### Finding the biaxial strain in the (001) plane that gives Sc3InN (Pm-3m) a target maximum zone-centre phonon frequency without LO shift

At which biaxial strain in the (001) plane does the maximum zone-centre phonon frequency without LO shift of Sc3InN (Pm-3m) come to 588.86 cm⁻¹, within 9.00 cm⁻¹? Calculations with PBEsol in Quantum ESPRESSO 7.5 answer the question. Runs exist only at the following settings: -4.5, -3, -1.5 and 0 %.

At 0 %, the first calculation yields 487.70 cm⁻¹.

A value that is too low at the outermost setting leaves only one direction open. The search therefore tries -3 % next and obtains 571.12 cm⁻¹.

The result approaches the target but stops short, so we push on to -4.5 % and get 616.01 cm⁻¹.

The search ends without a match. The target of 588.86 cm⁻¹ lies between the results for the neighbouring settings -4.5 % and -3 %, yet both miss the tolerance. Of the two, -3 % comes closest with 571.12 cm⁻¹. Linear interpolation puts the target at roughly -3.6 %.